The density is to be calculated with optPBE-vdW in VASP 6.6.1, one crystal at a time, until one of 11 crystals of two elements is found with a value of 4.4 g/cm³, within 0.2 g/cm³. The mean atomic mass of each candidate is already known and is listed below.

| candidate | structure | mean atomic mass (u) |
|---|---|---|
| TaF3 | ReO3 type | 59 |
| HgTe | zinc blende | 164 |
| BAs | zinc blende | 43 |
| NbIr | P4/mmm | 143 |
| NbRh | P4/mmm | 98 |
| HgS | zinc blende | 116 |
| ScS | rock salt | 39 |
| InP | zinc blende | 73 |
| NiO | rock salt | 37 |
| HgSe | zinc blende | 140 |
| CdO | rock salt | 64 |

Among crystals of two elements, a higher mean atomic mass has mostly gone together with a higher density in earlier results. The search uses this as a guide.

Candidate 1 is HgTe, giving 7.3 g/cm³. Because the last result exceeds the target, HgS is taken next for its lower mean atomic mass of 116 u. Its result is 7.0 g/cm³. The value is too high. We move to a lower mean atomic mass and take InP (73 u), which gives 4.5 g/cm³. This crystal is the one that was looked for, so the search ends here.